For AlB3N4 (Imm2), we want a volume per atom of 9.078 Å³ (within 0.040 Å³) and ask which pressure gives it. Calculations with r2SCAN+rVV10 in the unnamed plane-wave code were used to find out. The calculations could be done at 0, 1, 2 and 4 GPa only.

The run at 0 GPa comes out at 9.864 Å³. Our current value is too high. From physics we expect that pressure lowers the volume per atom. Following that, we chose 2 GPa, and it gave 9.405 Å³. Drawing a straight line through the last two results puts the target near 3.4 GPa, so we ran the closest available setting, 4 GPa, and got 9.085 Å³. That lies within the tolerance of the target, so no more runs are needed.